Calculations with BKS in LAMMPS were used to find the pressure at which the mean nearest-neighbour distance of SiO2 (P3_121) is 1.5798 Å, within 0.0010 Å. The setting can only take the values 0, 3, 6, 9 and 12 GPa.

First run, at 0 GPa: 1.5961 Å. Current result: too high. Pressure usually brings the atoms closer together, so the correction points one way, and 3 GPa is the next run. It gives 1.5893 Å. Fitting a line through the last two results puts the target near 7.2 GPa. I ran the nearest setting, 6 GPa: 1.5842 Å. A straight-line estimate through the last two runs gives about 8.6 GPa. Running the nearest setting, 9 GPa, yields 1.5802 Å. This meets the target within the tolerance. Total: four runs.